Searching among crystals that contain aluminium for a chosen band gap

In this example we have 11 crystals that contain aluminium and want to find one whose band gap is 0.43 eV, within 0.10 eV. The band gap is calculated for one candidate at a time, using BLYP in Quantum ESPRESSO 7.5. For these calculations we started from crystal structures that had been relaxed with PBEsol.

Before calculating anything, we collect the known mean atomic mass of every candidate in a table.

```
candidate,mean atomic mass (u)
TiAl2W3C2 (P3m1),84.7
Al4AsP3 (R3m),34.5
Al2In3Sb4N (R3m),89.9
Sc2AlGa4InO12 (P1),35.1
AlTlP2 (R3m),73.3
Sc2Al3InN6 (P31m),30.8
Al2In3Sb4As (R3m),96.0
SrAlGe (P-6m2),62.4
GaAlN2 (P3m1),31.2
ScAlN2 (I4_1/amd),25.0
Al2In3Sb4P (R3m),91.6
```

Earlier results for crystals that contain aluminium show that those with a higher mean atomic mass mostly have a smaller band gap, and we can use this to guide our choice.

1. Our first choice is Al2In3Sb4As. Its band gap turns out to be 0.00 eV.
2. Since the result is too low, the next candidate should have a lower mean atomic mass. TiAl2W3C2, at 84.7 u, gives 0.00 eV.
3. This is too low, so we next try a crystal with a lower mean atomic mass: AlTlP2, whose mean atomic mass is 73.3 u. It gives 0.48 eV.

This crystal therefore meets the target of 0.43 eV within the tolerance, and the search stops after three runs.